Choosing the biaxial strain in the (001) plane that gives Al2Mo (P4/mmm) a wanted in-plane stress

We look for the biaxial strain in the (001) plane at which Al2Mo (P4/mmm) has an in-plane stress of -2.1 GPa. A deviation of up to 0.3 GPa is accepted. The calculations use PET-OMat-S in UPET. Runs can be carried out at -1.5, -0.75, +0.75 and +1.5 % and at no other settings.

A first calculation at +1.5 % yields 2.9 GPa. The current value is too high. From physics, more stretching needs more tensile stress. The search therefore moves to +0.75 %. This run gives 1.5 GPa. A straight line through the two latest runs suggests about -1.18 %. The run is made at -1.5 %, the closest available setting. It gives -2.2 GPa. This value is close enough to -2.1 GPa. The search ends after three runs.